The aim is to find the biaxial strain in the (010) plane at which the mean nearest-neighbour distance of TiVN2 (Pmm2) reaches 2.1082 Å, to within 0.0020 Å. This is determined from calculations with r2SCAN in VASP. Runs can be carried out at -1, 0, +1 and +2 %, and nowhere in between.

A first run at 0 % yields 2.0823 Å. At this stage the result is too low. It is known that stretching a crystal usually moves its atoms apart, so the search moved to +1 %, which gave 2.0950 Å.

The last two runs, joined by a straight line, reach the target at approximately +2.0 %. The next run is therefore at +2 %, which gives 2.1083 Å. This meets the target within the tolerance, so the search is complete after three runs.